We look for the biaxial strain in the (0001) plane at which the maximum zone-centre phonon frequency without LO shift of GaS (P6_3/mmc) reaches 364 cm⁻¹, within 1 cm⁻¹, using PBE+D3(BJ) in VASP 6.6.1. Only the settings -2.25, -1.5, -0.75 and 0 % are available for runs.

Starting at -2.25 %, the calculation yields 374 cm⁻¹. Since the opening run used a limiting setting and its value was too high, only one side is left to try. Running -0.75 % next gives 364 cm⁻¹. The target of 364 cm⁻¹ is thus met within the tolerance after two runs.